Calculations with PBEsol in the unnamed code locate the biaxial strain in the (11-20) plane at which the static permittivity of La2O3 (P-3m1) comes to 24.7, accepting a deviation of 0.2. We compute this quantity only at -4.5, -3, -1.5 and 0 %.

The search begins at −4.5 %, which yields 24.3. The search starts at one end of the range, where the value turns out too low. The remaining settings all lie on one side, and the run with −3 % returns 24.4. This moves toward the target without reaching it. A further step to −1.5 % gives 25.2. Neither −3 % nor −1.5 % yields a result within the tolerance, although the target of 24.7 lies between them. We report −3 % as the closest, with 24.4, and a straight line through both results meets the target at about −2.4 %.